### Finding a crystal with a target maximum atomic spin moment among crystals that contain manganese

The aim is to find, among 9 crystals that contain manganese, a crystal whose maximum atomic spin moment is 3.31 μB to within 0.10 μB. The maximum atomic spin moment was computed with PBE in VASP 6.6.1, one candidate at a time.

The table below gives the volume per atom for each candidate, as obtained in earlier calculations.

| candidate | volume per atom (Å³) |
|---|---|
| MnCoNi2B4 (Pm) | 8.00 |
| MnCdTe2 (P312) | 26.93 |
| Li8MgMn3Ir4 (P-42m) | 13.70 |
| Mn5Pd15B (P4mm) | 14.95 |
| MnAl2B6 (R-3m) | 8.10 |
| Li4MnSb2 (I4/mcm) | 19.92 |
| Nb2VMn8Al (P3m1) | 12.59 |
| MnAl10Ni2Mo2 (Cm) | 14.89 |
| BaMn4B (Pnma) | 16.43 |

For crystals that contain manganese, earlier results indicate that the maximum atomic spin moment is mostly larger where the volume per atom is larger. The choice of candidates follows this trend. The search begins with MnCoNi2B4. Its maximum atomic spin moment is 0.89 μB. This is too low, so the next candidate should have a larger volume per atom. We chose Li4MnSb2, with a volume per atom of 19.92 Å³, which gives 3.58 μB. This is too high, so the next candidate should have a smaller volume per atom. We chose BaMn4B, with a volume per atom of 16.43 Å³, which gives 3.26 μB. This crystal therefore meets the requirement, and no further candidates need to be calculated.